Question: which of 9 arsenic-doped crystals has a change in volume per atom of 2.985 %, within 0.300 %? The change in volume per atom is calculated for one candidate at a time, with r2SCAN+rVV10 in the unnamed code.

Known distance to the site's neighbours values for the candidates, from earlier calculations:

| candidate | crystal structure | defect | mean distance to neighbours (Å) |
|---|---|---|---|
| GaAlSb2 | I-42d | As-doped, cell of 32 atoms | 2.505 |
| PbTiO3 | P4mm | As-doped, cell of 30 atoms | 2.391 |
| GaN | zinc blende | As-doped, cell of 54 atoms | 2.232 |
| W2TeSe3 | P3m1 | As-doped, cell of 24 atoms | 2.544 |
| ZnGaNO | Pca2_1 | As-doped, cell of 32 atoms | 2.292 |
| Mg3Pb4Se4S3 | R3m | As-doped, cell of 42 atoms | 2.846 |
| InGe2SbTe5 | P3m1 | As-doped, cell of 36 atoms | 2.967 |
| WMoTeSe3 | Cm | As-doped, cell of 24 atoms | 2.506 |
| ZnCN2 | I-42d | As-doped, cell of 32 atoms | 1.790 |

Choice of candidate uses a trend from earlier results: among arsenic-doped crystals, those with a larger distance to the site's neighbours mostly have a smaller change in volume per atom.

Run 1 is As-doped ZnCN2. Result: 5.349 %. To bring the value down, As-doped GaN is chosen (distance to the site's neighbours 2.232 Å, larger). Result: 2.943 %. This is the crystal that was looked for, so the search stops here.